# Adjusting pressure to reach a target volume per atom in Zn2CdHgS4 (P3m1)

At which pressure does Zn2CdHgS4 (P3m1) have a volume per atom of 21.03 Å³, to within 0.10 Å³? Calculations with PBE in VASP 6.6.1 are used to answer this. For now, the runs are limited to the settings 0, 2, 4, 6 and 8 GPa.

The search begins at 0 GPa, which gives 23.26 Å³.

The value so far is too high. Because pressure lowers the volume per atom, the next run uses 4 GPa, which gives 21.89 Å³.

A straight line through the last two runs reaches the target at about 6.5 GPa. The nearest available setting is 6 GPa, which gives 21.34 Å³.

From the last two runs, a straight line puts the target at about 7.1 GPa. Closest to that is 8 GPa, with a result of 20.85 Å³.

Neither 6 GPa nor 8 GPa is close enough, although these neighbouring settings give results on either side of 21.03 Å³. Of the two, 8 GPa is closer, at 20.85 Å³. A linear estimate between them reaches the target at roughly 7.3 GPa.